Which of 10 crystals of space group P1 has a transverse speed of sound of 1.972 km/s, within 0.070 km/s? To answer this, candidates are calculated one after another using PBEsol in the unnamed plane-wave code.

Earlier calculations give the following values of mean nearest-neighbour distance for the candidates.

| candidate | mean nearest-neighbour distance (Å) |
|---|---|
| AlGaCu2SeS3 | 2.28 |
| InAgTeSe | 2.77 |
| AlInCu2SeS3 | 2.31 |
| GaIn5As2P4 | 2.49 |
| Al2Ga3InAs2N4 | 2.04 |
| AlTlCu2SeS3 | 2.32 |
| MgZnCd2Te2Se2 | 2.56 |
| Hf3TiSe8 | 2.61 |
| Mg4SiGeSn2N8 | 1.93 |
| TaV3O10 | 1.74 |

The choice is guided by earlier results for crystals of space group P1, in which a larger mean nearest-neighbour distance usually accompanies a lower transverse speed of sound.

1. The search starts with TaV3O10, which gives 3.465 km/s.
2. The result lies above the target. The next choice, AlTlCu2SeS3, has a larger mean nearest-neighbour distance of 2.32 Å and gives 2.218 km/s.
3. Linear estimate from the last two results: mean nearest-neighbour distance about 2.43 Å. Closest remaining candidate: GaIn5As2P4, at 2.49 Å. Result: 2.550 km/s.
4. GaIn5As2P4 does not follow the expected trend: its result is further from the target. The mean nearest-neighbour distance alone is therefore not a reliable guide, and the search carries on. Since the result is above the target, InAgTeSe is chosen next for its larger mean nearest-neighbour distance of 2.77 Å. Its result is 1.800 km/s.
5. Drawing a straight line through the two latest results gives a mean nearest-neighbour distance of about 2.71 Å. Hf3TiSe8, with 2.61 Å, is the nearest of those remaining and gives 2.012 km/s.

With this the search is complete after five runs: this is the crystal required.